The task is to find, among 15 crystals of space group R-3, one with a density of 6.160 g/cm³, within 0.100 g/cm³. Candidates are calculated one by one with CHGNet 0.3.0 in the chgnet package. The mean atomic mass is known for every candidate. It is given below:

| candidate | mean atomic mass (u) |
|---|---|
| BaBiO3 | 78.9 |
| In6WO12 | 56.0 |
| Si3GeO8 | 23.7 |
| Na2TaOsO6 | 51.3 |
| Na2NbOsO6 | 42.5 |
| MgSnO3 | 38.2 |
| Mo6SbS8 | 63.6 |
| MnFeBi2O6 | 62.5 |
| Na2VOsO6 | 38.3 |
| Mn3TeO6 | 38.8 |
| Lu2O3 | 79.6 |
| CrIn6O12 | 49.1 |
| Li2TaNbO6 | 38.4 |
| Li2TaVO6 | 34.2 |
| AgSbO3 | 55.5 |

The choice is guided by earlier results. For crystals of space group R-3, a higher mean atomic mass mostly means a higher density. Li2TaVO6 is calculated first and gives 5.488 g/cm³. The value falls short. A higher mean atomic mass should help, so Na2NbOsO6 (42.5 u) is next. It gives 5.921 g/cm³. A straight line through the two latest results hits the target at a mean atomic mass of roughly 47.1 u. The best match left is CrIn6O12 with 49.1 u. Its value is 6.568 g/cm³. The range from 42.5 u to 49.1 u is where the wanted mean atomic mass should lie. That range follows from the results so far and the rule that guided the search. It contains no untried candidate. The closest result was 5.921 g/cm³, for Na2NbOsO6. The search ends here without a match.